At what biaxial strain in the (100) plane does the density of states near the Fermi level of RuCS (Pmn2_1) reach 0.25 states/eV per atom, within 0.01 states/eV per atom? We answer this with PBE calculations in Quantum ESPRESSO. The settings open to us are limited to -3.6, -2.4, -1.2 and 0 %.

At 0 % the result is 0.22 states/eV per atom.

Starting from an extreme setting gave a value below the target. That leaves only the settings on one side, and -1.2 % comes next, at 0.25 states/eV per atom. This is close enough to 0.25 states/eV per atom, and the search ends after two runs.